I searched for the share of Sb replaced by P that gives AlGa5Sb6 (Cm) a lattice parameter c of 6.6637 Å, accepting a deviation of 0.0400 Å. All runs used PET-MAD-S 1.6 with UPET. No settings other than 0, 16.7, 50, 83.3 and 100 % can be used for the runs.

At 50 %, the calculation gives 7.1193 Å. That is too high, and a single run does not show which way to go, so the next run was at 16.7 %. It gave 7.3878 Å. This took the value further from the target. A run on the other side, at 100 %, gave 6.6773 Å. This meets the target within the tolerance. The search is complete after three runs.